The aim is to find the strain along [110] under uniaxial stress at which Sr2TiSnO6 (I4/m) has a minimum direct gap of 4.953 eV, to within 0.008 eV. Calculations use GLLB-SC in GPAW. Relaxation of the structures was done earlier with PBE, not with the method used here. The available settings are 0, +1, +2 and +3 %. No other settings can be run.

The search begins at 0 %, which gives 5.008 eV. The starting setting was at the edge of the range, and its value is too high. So the search can only move one way. Next is +1 %, with a result of 4.954 eV. The result meets the target of 4.953 eV within the tolerance. The search ends after two runs.